To find a crystal among 14 crystals of space group R-3m whose density is 6.383 g/cm³, within 0.300 g/cm³, we run LDA calculations in SIESTA 5.4.2 for one candidate at a time.

We already know the mean atomic mass of every candidate, as the table below shows.

| candidate | mean atomic mass (u) |
|---|---|
| Li4Cr3NiO8 | 23.15 |
| NaCrS2 | 34.78 |
| KCd4P3 | 72.71 |
| Ti3Pb2S2 | 88.87 |
| ReB3 | 54.66 |
| ZrTa | 136.09 |
| Fe2SeO | 51.66 |
| NiPd | 82.56 |
| InBi | 161.90 |
| Ga2GeS4 | 48.62 |
| YSc2In2N5 | 47.85 |
| Ga2GeTe4 | 103.21 |
| ZrTiO4 | 33.85 |
| Ga2GeSe4 | 75.42 |

Earlier results help here. Among crystals of space group R-3m, those whose mean atomic mass is higher mostly have a density that is higher, and this guides the choice.

The search opens with NaCrS2, whose density is 3.452 g/cm³. Since the result is too low, we move to NiPd, whose mean atomic mass of 82.56 u is higher. Its result is 11.146 g/cm³. A straight line through the last two results puts the target at a mean atomic mass of about 52.98 u. Of the remaining candidates, Fe2SeO comes nearest with 51.66 u, and it gives 7.117 g/cm³. A linear estimate from the last two results suggests a mean atomic mass near 46.03 u. The closest remaining candidate is YSc2In2N5, at 47.85 u, which yields 6.548 g/cm³. This is the crystal that was sought, so the search ends here.